Which of the crystals of space group Pm has the required volume per atom

Which of 10 crystals of space group Pm has a volume per atom of 13.89 Å³, within 0.60 Å³? To answer this, we calculate the volume per atom of one candidate after another with MACE-MPA-0 in MACE. The known values of the mean atomic mass for the candidates are given in the following table.

<table>
<tr><th>candidate</th><th>mean atomic mass (u)</th></tr>
<tr><td>TiNbV2O8</td><td>31</td></tr>
<tr><td>Zr2HfPb3O9</td><td>75</td></tr>
<tr><td>BaSrZrTiO6</td><td>46</td></tr>
<tr><td>TaBiAs2O10</td><td>50</td></tr>
<tr><td>Pt2Ir2SiGe3</td><td>128</td></tr>
<tr><td>HfTa2NbV2C4</td><td>78</td></tr>
<tr><td>AlGa2BN4</td><td>29</td></tr>
<tr><td>Cd4Te2SeS</td><td>102</td></tr>
<tr><td>Ni7PdSi8</td><td>46</td></tr>
<tr><td>Al2In2SbP3</td><td>62</td></tr>
</table>

For crystals of space group Pm, earlier results indicate that the volume per atom is mostly larger where the mean atomic mass is higher. The choice of candidate is guided accordingly.

1. We begin with Zr2HfPb3O9, for which the calculation gives 15.04 Å³.
2. The result exceeds the target. We therefore turn to TaBiAs2O10, whose mean atomic mass is lower at 50 u, and obtain 13.61 Å³.

This meets the requirement, and the search is complete after two runs.